Finding the strain along [010] under uniaxial stress at which HfMoO5 (Pmn2_1) has a given minimum direct gap

Exercise: at which strain along [010] under uniaxial stress does the minimum direct gap of HfMoO5 (Pmn2_1) reach 0.746 eV, within 0.004 eV? We answer this with calculations using PBE in VASP 6.6.1. A calculation is possible at -1.2, 0, +1.2 and +2.4 %, but at no other setting.

We start at 0 %. The result is 0.777 eV.
This is too high. One run does not show which way to go. So a second run is made at +1.2 %. It gives 0.747 eV.
That is within the tolerance, and no further run is needed.